# Searching crystals that contain germanium for a target density

The task: find one of 12 crystals that contain germanium whose density is 4.4 g/cm³, within 0.2 g/cm³. We calculate candidates one by one with MS-PBEl in VASP 6.6.1.

For all candidates the mean atomic mass is known in advance. Here it is:

| candidate | mean atomic mass (u) |
|---|---|
| Cd2GeSnAs4 (I-4) | 89.48 |
| HfGe5N8 (I-4) | 46.69 |
| V6GeSn (Pm-3) | 62.12 |
| CdGeAs2 (I-42d) | 83.72 |
| Mo2Si3Ge (Amm2) | 58.13 |
| TiGeO4 (I-4m2) | 30.75 |
| MgGeAs2 (I-42d) | 61.69 |
| HfGe2N4 (I-42d) | 54.25 |
| Ni3Ge (Cu3Au type) | 62.18 |
| Si5Ge7 (Pm) | 54.07 |
| Ta2Si3Ge (Amm2) | 86.46 |
| Hf3TaSiGe (Aem2) | 136.19 |

Among crystals that contain germanium, a higher mean atomic mass mostly goes with a higher density, as earlier results show. This guides our next pick. V6GeSn goes first. It gives 7.3 g/cm³. Too high. HfGe5N8 has a lower mean atomic mass, 46.69 u. Its result is 6.4 g/cm³. This is too high. So we pick a crystal with a lower mean atomic mass: TiGeO4, with 30.75 u. It gives 4.5 g/cm³. That matches the target of 4.4 g/cm³, and we stop here after three runs.